The question here is what strain along [100] under uniaxial stress brings the uniaxial stress of ZrMo2O8 (C2/c) to −1.343 GPa, within 0.100 GPa. Runs with SevenNet-0 in SevenNet are used to find it. The settings covered by the runs are -2, -1, +1 and +2 %. No other settings can be checked with this data.

The first setting tried is +2 %, and the result is 1.388 GPa. At this point the value is too high. The search continues on the side given by the fact that more stretching needs more tensile stress, which leads to +1 % and a result of 0.678 GPa. A straight line through the last two runs reaches the target at about −1.8 %. The nearest available setting is −2 %, which gives −1.351 GPa. Since this falls within the tolerance, the search is complete.

The table below lists all of the runs described above, in the order in which they were made.

| strain (%) | uniaxial stress (GPa) |
|---|---|
| 2 | 1.388 |
| 1 | 0.678 |
| −2 | −1.351 |